The aim is to find the biaxial strain in the (010) plane at which TaVO5 (P2_1/m) has a strain normal to the plane of -1.53 %, to within 0.20 %. Calculations use PBEsol in VASP. Only the settings -3, -1.5, +1.5 and +3 % can be computed, and the search is restricted to them.

We start at +1.5 % and obtain -1.10 %.

The current result is too high, and a crystal that is stretched in a plane usually gets thinner across it. The search accordingly continues with +3 % and obtains -2.15 %. Neither +1.5 % nor +3 % meets the tolerance, although the target of -1.53 % lies between their results and the two settings are neighbours. The closest result is -1.10 %, from +1.5 %. Drawing a straight line between both results gives about +2.1 % for the target.